Target: a mean nearest-neighbour distance of 3.04 Å, within 0.04 Å. The candidates are 15 crystals that contain cadmium. We run rev-vdW-DF2 calculations in VASP, one crystal after another.

Known values of mean atomic mass for the candidates:

```
candidate,mean atomic mass (u)
CdPbS2 (Cm),95.93
CdSnTeSe (P4/nmm),109.42
CdCu2PbO4 (P4mm),63.84
Sc4CdTe7 (P-3m1),98.79
CdGe2SnO4 (I4mm),55.05
CdO (P4/nmm),64.20
Mg2CdSn5Se8 (Pm),86.65
CdPbS2 (Amm2),95.93
CdCu3S4 (P4mm),53.91
Cd2SnTe2Se (P3m1),112.95
Mg5CdS6 (Cmm2),35.52
CdPtGe2O4 (Cm),64.59
CdGe2I6 (P-3m1),113.23
CdSnI4 (C2/m),123.12
Cd2Si2Sb3I3 (Cm),102.70
```

We pick candidates using earlier results for crystals that contain cadmium. In that group, mean atomic masses and mean nearest-neighbour distances mostly rise together. Candidate 1 is Mg2CdSn5Se8. It gives 2.70 Å. Too low. We move to a higher mean atomic mass and try Cd2SnTe2Se (112.95 u). The result is 2.98 Å. The last two results suggest, by a straight line, a mean atomic mass of about 118.59 u. Among those left, CdSnI4 is nearest with 123.12 u. It yields 3.06 Å. This crystal matches the target within the tolerance. The search is done.